I search for the strain along [100] under uniaxial stress that gives Ga3AlN4 (Pmc2_1) a mean nearest-neighbour distance of 1.926 Å (tolerance 0.001 Å), calculating with PET-OMAD-S in UPET. Runs are possible at -3, -1.5, 0, +1.5 and +3 % only, so I have to work with those points.

First run at 0 %: 1.919 Å.

The last result is too low, and stretching a crystal usually moves its atoms apart. I therefore chose +3 % as the next setting. Result: 1.926 Å.

That is inside the tolerance, and I need no further runs.